### Dependence of the mean nearest-neighbour distance of SiGe2Sn (R3m) on biaxial strain in the (0001) plane

For SiGe2Sn (R3m), the biaxial strain in the (0001) plane is varied until the mean nearest-neighbour distance is within 0.003 Å of 2.445 Å. All runs use PBEsol in GPAW 26.7.0. The data set contains runs at -3, -1.5, 0, +1.5 and +3 % and at no other settings.

Run 1: 0 %, result 2.464 Å. Value so far: too high. Physically, stretching a crystal usually moves its atoms apart. The search therefore moves to -3 %, with the result 2.437 Å. A straight line through the last two runs reaches the target at about -2.1 %. The nearest available setting is -1.5 %, which gives 2.450 Å. No setting reaches the target. -3 % and -1.5 % are neighbouring settings whose results bracket 2.445 Å, but neither lies within the tolerance. The closest is -1.5 %, with 2.450 Å. Linear interpolation between the two results reaches 2.445 Å at about -2.1 %.